## Gold-doped crystals: a search on substitution energy

This page tracks a search among 14 gold-doped crystals. The goal is a substitution energy of −1.07 eV, give or take 0.10 eV. Candidates are calculated one by one with PBEsol in VASP.

We already have changes in volume per atom for all candidates from earlier calculations. They are listed below.

| candidate | crystal structure | defect | change in volume (%) |
|---|---|---|---|
| Co3IrSi3Ge | R3 | Au-doped, cell of 32 atoms | 1.1 |
| Al6CoNiCu2 | P3m1 | Au-doped, cell of 30 atoms | 1.5 |
| Mg | fcc | Au-doped, cell of 27 atoms | −2.9 |
| Co3NiSi4 | R3 | Au-doped, cell of 32 atoms | 2.7 |
| Al2CdSe4 | I-4 | Au-doped, cell of 35 atoms | −0.6 |
| NiPtIr2Si4 | Pm | Au-doped, cell of 32 atoms | 0.6 |
| CoIrSi4 | P4/mmm | Au-doped, cell of 24 atoms | 1.7 |
| Li6ZnCd | R-3m | Au-doped, cell of 32 atoms | −1.9 |
| Ni | fcc | Au-doped, cell of 27 atoms | 2.6 |
| Cu2HgSnS4 | I-42m | Au-doped, cell of 32 atoms | −1.1 |
| Hg2TeSe | P3m1 | Au-doped, cell of 36 atoms | −1.2 |
| TiAg | P4/nmm | Au-doped, cell of 32 atoms | 0.0 |
| Al6NiPt3 | P3m1 | Au-doped, cell of 30 atoms | 0.7 |
| LaMg2Al3 | P6/mmm | Au-doped, cell of 36 atoms | −1.2 |

In earlier results for gold-doped crystals, candidates whose change in volume per atom is larger mostly have a substitution energy that is higher. We rely on this when choosing.

The search begins with Au-doped Co3IrSi3Ge, which gives 2.41 eV. Too high. We move to a smaller change in volume per atom and try Au-doped Mg (−2.9 %). The result is −1.03 eV. This crystal meets the target of −1.07 eV within the tolerance. We stop here, after two runs.